### Search over biaxial strain in the (110) plane for a target in-plane stress of AlN (zinc blende)

At which biaxial strain in the (110) plane does the in-plane stress of AlN (zinc blende) reach -7.145 GPa, within 0.700 GPa? PBE+D3 calculations in CP2K answer this. The entries for this crystal cover -1.6, -0.8, +0.8 and +1.6 % and no other settings.

The search begins at -0.8 % with a result of -3.707 GPa. So far the value is too high. It is known that more stretching needs more tensile stress. Accordingly -1.6 % is tried next and yields -7.517 GPa. The result meets the target of -7.145 GPa within the tolerance. The search is complete. The runs, interpolated, place exactly -7.145 GPa near -1.522 %.